It is to be determined at which share of In replaced by Y the lattice parameter b of Ga3InN4 (Pm) is 3.37 Å, with a tolerance of 0.01 Å. PBE calculations in the unnamed code are used for this. Calculations can be carried out only at the following settings: 0, 33.3, 66.7 and 100 %.

A first run was made at 66.7 %, giving 3.33 Å.

This value is too low, and from a single run the direction of the correction cannot be told, so a second run was made at 100 %. It gave 3.37 Å. This agrees with the target of 3.37 Å within the tolerance. The search is therefore completed, after two runs.